Which of 13 crystals that contain niobium has a density of 3.9 g/cm³, within 0.2 g/cm³? We calculate the density one candidate at a time with r2SCAN in the unnamed plane-wave code. The table below gives the known mean atomic mass of every candidate.

| candidate | structure | mean atomic mass (u) |
|---|---|---|
| NbGeO4 | Cmmm | 38.26 |
| NbMnO4 | P2/c | 35.31 |
| ZrNbC2 | R-3m | 52.04 |
| Nb2W2C3 | I4/mmm | 84.22 |
| NbSi6C7 | R3m | 24.68 |
| Rb2TaNbO6 | P4/mmm | 54.08 |
| HfTi2Nb3C5N | Cm | 52.25 |
| TaNbV2C4 | P4/mmm | 52.97 |
| SrNb3O6 | R3m | 46.23 |
| HfTiNb3Ru5 | Pm | 101.04 |
| Nb2Ru | I4/mmm | 95.63 |
| Nb2CN | P4/mmm | 52.96 |
| NbP | Cmcm | 61.94 |

In earlier results for crystals that contain niobium, candidates with a higher mean atomic mass were mostly those with a higher density. This informs which one we try next. Starting with TaNbV2C4, we obtain a density of 8.6 g/cm³. To bring the value down, the search moves to a lower mean atomic mass and takes NbSi6C7 (24.68 u), which gives 3.8 g/cm³. This is the crystal we were after, which completes the search.